So here's the problem: of 9 crystals that contain selenium, which one has a density of 5.924 g/cm³, to within 0.100 g/cm³? We'll compute the density one candidate at a time, with LDA in SIESTA 5.4.2.

The mean atomic mass of every candidate is known in advance, so here it is.

| candidate | structure | mean atomic mass (u) |
|---|---|---|
| ZnPb4Se5 | I4/mmm | 128.9 |
| Ga3InSe3S | P3m1 | 74.1 |
| Ga2SeO2 | I4/mmm | 50.1 |
| HfTeSe | P3m1 | 128.4 |
| MoTeSe | Pnma | 100.8 |
| RuMoTe2Se2 | P2/m | 101.7 |
| Hg5Te3Se2 | I-4m2 | 154.4 |
| Cd2SeS | P-4m2 | 84.0 |
| Ba3SeO2 | I4/mmm | 87.2 |

Earlier results for crystals that contain selenium show that those with a higher mean atomic mass mostly have a higher density. That gives us a way to choose the next candidate.

Let's begin with Ga3InSe3S. Its density is 5.137 g/cm³. The result is below the target, so we pick a crystal with a higher mean atomic mass, namely Ba3SeO2 at 87.2 u, and get 5.585 g/cm³. If we draw a straight line through the last two points, the target sits at a mean atomic mass near 97.1 u. The closest remaining candidate is MoTeSe, at 100.8 u, which gives 7.631 g/cm³. Think of it as an interval on the number line, from 87.2 u to 100.8 u. That's where the mean atomic mass ought to be, given the results and the rule behind the search. Every untried candidate lies outside it. The nearest point we actually reached is Ba3SeO2, at 5.585 g/cm³, so the search ends there.